The question is at which share of C replaced by B the lattice parameter b of TiTa2NbC4 (Cmmm) reaches 8.870 Å, within 0.002 Å. I answered it with r2SCAN calculations in VASP 6.6.1. At the moment the only settings I can compute are 0, 6.25, 12.5 and 25 %.

The first run, at 12.5 %, gives 8.900 Å.
That lies above the target. A second run at 0 % was needed to find the direction. It gives 8.870 Å.
This is close enough to 8.870 Å. The search ends after two runs.